Cs2AgSbBr6 (Fm-3m): finding the biaxial strain in the (001) plane for a given density

We seek the biaxial strain in the (001) plane at which Cs2AgSbBr6 (Fm-3m) has a density of 4.515 g/cm³ (tolerance 0.006 g/cm³). The density is calculated with PET-OMat-S, using UPET. Restrict the search to -3, -2, -1 and 0 %, since these are the only settings at which runs can be carried out.

At -1 % the result is 4.436 g/cm³. The value so far is too low. Since stretching a crystal usually lowers its density, the next setting to try is -3 %, which gives 4.516 g/cm³. That lies within the tolerance, and the search is complete after two runs. By interpolation, the setting for exactly 4.515 g/cm³ is about -2.97 %.